We want a minimum direct gap of 1.97 eV for W2MoSe2S4 (single layer), within 0.02 eV. The setting to change is the biaxial strain in its plane. All runs are PBEsol calculations in GPAW 26.7.0 with local orbitals. The choice is limited to -3, -1.5, 0, +1.5 and +3 %. A run at a setting in between is not possible.

We start at 0 %. The result is 1.79 eV. This is too low. One run does not show which way to go, so we try -1.5 %. It gives 1.93 eV.

The step helped, but too little. A run further on, at -3 %, gives 1.97 eV. The value matches 1.97 eV within the tolerance, and no further run is needed.